Aim of this series: the biaxial strain in the (0001) plane giving ZnCd2HgS4 (P3m1) a strain normal to the plane of -0.898 % within 0.100 %, found from runs with Stillinger-Weber in LAMMPS 22 Jul 2025. Runs were possible only at -1.6, -0.8, +0.8 and +1.6 %.

Run 1 was made at +1.6 % and gave -1.140 %. The value so far was too low. Since a crystal that is stretched in a plane usually gets thinner across it, the next run used +0.8 %, on the side this pointed to, and gave -0.585 %. The search stopped without success. Runs at the neighbouring settings +0.8 % and +1.6 % fell on either side of the target, -0.898 %, both outside the tolerance. +1.6 % was the closer, with -1.140 %. By linear interpolation the target corresponded to about +1.25 %.